The target is a minimum direct gap of 0.721 eV (within 0.020 eV) for SiGe2 (C2/c). Calculations with PBEsol in CP2K locate the required thickness of a hydrogen-capped film with (001) faces. The structures used here come from relaxations with r2SCAN. Within this study, simulations are restricted to 6.5, 9.7, 12.9 and 16.2 Å.

Initially, at 6.5 Å, the value is 1.117 eV. An initial calculation at the limit of the range gave a value above the target. Only settings in one direction are therefore left, and 9.7 Å follows with 0.898 eV. Still short of the target after a step in the right direction, the search continues at 16.2 Å, yielding 0.714 eV. The result agrees with the target of 0.721 eV within the tolerance, and the search is complete.